Among 12 crystals of four elements, a crystal is sought whose mean nearest-neighbour distance is 2.58 Å, to within 0.02 Å. For this purpose the mean nearest-neighbour distance is calculated candidate by candidate with PBE using VASP 6.6.1. The mean atomic mass of each candidate is already known and is listed in the table below.

| candidate | mean atomic mass (u) |
|---|---|
| In2B2As3P (Fmm2) | 63 |
| MnFeNi4Pd2 (P-4m2) | 70 |
| RbInCuN2 (P-4m2) | 58 |
| Ta2W3MoN6 (P3m1) | 91 |
| Ti3Nb2C2N3 (R3m) | 40 |
| Ga4Sb2AsP (P-4m2) | 79 |
| CaZrPd2Sn2 (R3m) | 97 |
| LuScTa2O8 (I-4) | 59 |
| Si3Ge4Sn2C (P3m1) | 62 |
| Sr2VSbO6 (P4/mmm) | 44 |
| Sr3HfSn2O9 (P4/mmm) | 55 |
| AlIn3Sb2P2 (Amm2) | 85 |

In earlier results for crystals of four elements, the mean nearest-neighbour distance mostly rises with the mean atomic mass, a higher mean atomic mass going with a larger mean nearest-neighbour distance. This trend guides the selection.

A value of 2.23 Å results for In2B2As3P, the first candidate.

To raise the result, a crystal with a higher mean atomic mass is required, and AlIn3Sb2P2, with 85 u, is selected. It gives 2.60 Å.

With this, the crystal that was sought has been found.